### Finding the biaxial strain in the (0001) plane that gives YScGaN3 (P3m1) a chosen minimum direct gap

Using PBE in Quantum ESPRESSO 7.5, we search for the biaxial strain in the (0001) plane at which the minimum direct gap of YScGaN3 (P3m1) comes to 1.800 eV, allowing a deviation of 0.010 eV. The calculations cover only the settings -3, -2, -1 and 0 %.

We begin at 0 % and obtain 1.841 eV. An extreme setting starts the search, and its result exceeds the target. This leaves candidates on one side only. Among them, -2 % comes next and gives 1.726 eV. Drawing a straight line through the last two results, we expect the target at about -0.7 %. The nearest setting we can use is -1 %, which yields 1.798 eV. The result is close enough to the target of 1.800 eV, so no further run is needed.

The table that follows records each of these runs, arranged in the order in which they took place.

| strain (%) | minimum direct gap (eV) |
|---|---|
| 0 | 1.841 |
| -2 | 1.726 |
| -1 | 1.798 |